**Si (Ia-3): search over share of Si replaced by Ge for a target lattice parameter a**

I am searching for the share of Si replaced by Ge that brings the lattice parameter a of Si (Ia-3) to 6.92 Å, within 0.03 Å. Each run is a PBE calculation in GPAW. Runs are possible at 0, 12.5, 50, 87.5 and 100 % and at no other setting.

First setting tried: 100 %. Result: 7.06 Å. My starting point was already at the end of the range, and the result there was too high. That leaves only one direction to go, so the next run was 87.5 %, which gave 7.01 Å.

By a straight line through the last two results, the target lies at about 65 %. I ran the nearest setting, 50 %, and got 6.85 Å. I have to stop without a match. The target of 6.92 Å falls between the results for 50 % and 87.5 %, and no setting lies between those two. Neither result is close enough. 50 % comes nearest, at 6.85 Å. Interpolating linearly, the target would be reached at about 66 %.